**Share of Sn replaced by Sb required for a target volume per atom in Ca2Sn3Pb3 (P-4m2)**

Calculations with PBE in VASP were used to find the share of Sn replaced by Sb at which the volume per atom of Ca2Sn3Pb3 (P-4m2) came to 29.23 Å³, to within 0.01 Å³. Runs were available for 0, 33.3, 66.7 and 100 %, and only for these.

The first run, at 0 %, gave 28.99 Å³. The value from the first run was too low. That run had used an extreme setting, so all remaining settings lay on one side of it, and 33.3 % came next, giving 29.20 Å³. Since the last step had not gone far enough, the search continued to 100 %. The result was 29.37 Å³. The target was enclosed by the runs at 33.3 % and 100 %. The next run, at 66.7 %, lay between them and gave 29.23 Å³. Since this met the target within the tolerance, the search was complete after four runs.